Selecting from crystals that contain aluminium by maximum zone-centre phonon frequency without LO shift

The task was to identify, among 12 crystals that contain aluminium, a crystal with a maximum zone-centre phonon frequency without LO shift of 657.48 cm⁻¹ ± 20.00 cm⁻¹. I calculated candidates one by one using MACE-MPA-0 in MACE.

For each candidate, the mean nearest-neighbour distance from earlier calculations is as follows.

```json
[
  {"candidate": "Al2Cu3Ru3 (R-3m)", "mean nearest-neighbour distance (Å)": 2.56},
  {"candidate": "VAlB4 (Pmmm)", "mean nearest-neighbour distance (Å)": 1.92},
  {"candidate": "NbAlCO (P3m1)", "mean nearest-neighbour distance (Å)": 1.97},
  {"candidate": "AlIn2As2P (Cm)", "mean nearest-neighbour distance (Å)": 2.48},
  {"candidate": "AlGaIn2O6 (Imm2)", "mean nearest-neighbour distance (Å)": 1.88},
  {"candidate": "Al2Mo (I4/mmm)", "mean nearest-neighbour distance (Å)": 2.70},
  {"candidate": "AlInSbN (P-4m2)", "mean nearest-neighbour distance (Å)": 2.23},
  {"candidate": "AlGa4As4P (Imm2)", "mean nearest-neighbour distance (Å)": 2.44},
  {"candidate": "AlGa2As3 (P3m1)", "mean nearest-neighbour distance (Å)": 2.48},
  {"candidate": "TiAl2Ag (P4/mmm)", "mean nearest-neighbour distance (Å)": 2.79},
  {"candidate": "Sc2AlInN4 (P-4m2)", "mean nearest-neighbour distance (Å)": 2.05},
  {"candidate": "TiAlCuAg (P4mm)", "mean nearest-neighbour distance (Å)": 2.65}
]
```

To choose among the candidates, I rely on earlier results for crystals that contain aluminium, which show that those with a larger mean nearest-neighbour distance mostly have a lower maximum zone-centre phonon frequency without LO shift.

I started with AlGa4As4P and obtained 388.69 cm⁻¹.

The result is below the target. Next came Sc2AlInN4, with a smaller mean nearest-neighbour distance of 2.05 Å, which gave 657.94 cm⁻¹.

That matches the target of 657.48 cm⁻¹ within the tolerance, so this is the crystal I was after.